Ba2Sn (Pnma): which strain along [001] under uniaxial stress gives a volume per atom of 46.72 Å³, to within 0.04 Å³? Calculations with RPBE in SIESTA 5.4.2 should answer this. Calculations are limited to the settings 0, +1.5, +3 and +4.5 %.

Run 1, at 0 %, gives 46.22 Å³. The result is too low, and stretching a crystal usually gives it more volume. Moved to +1.5 % accordingly, which gives 46.45 Å³. The last two runs, joined by a straight line, meet the target at roughly +3.3 %. Using +3 %, the nearest available, gives 46.69 Å³. That meets the target of 46.72 Å³ within tolerance. No further runs needed.